The aim is to find the strain along [11-20] under uniaxial stress at which the bulk modulus of AlN (wurtzite) reaches 205 GPa, within 1 GPa. Calculations with PBEsol in Quantum ESPRESSO 7.5 answer this. Only the settings -2.25, -1.5, -0.75 and 0 % were available for the runs.

A first calculation at 0 % returns 202 GPa. Since the first setting lies at one end of the range, a result that is too low leaves only one side open. The search moves to -1.5 %. This run gives 208 GPa. The last two runs suggest, on a straight line, a setting of about -0.75 %. The closest available choice is -0.75 %, which gives 205 GPa. This value meets the target of 205 GPa within the tolerance. The search is complete.

The following table repeats each run from the text above in sequence.

```
strain (%)  bulk modulus (GPa)
0                          202
-1.5                       208
-0.75                      205
```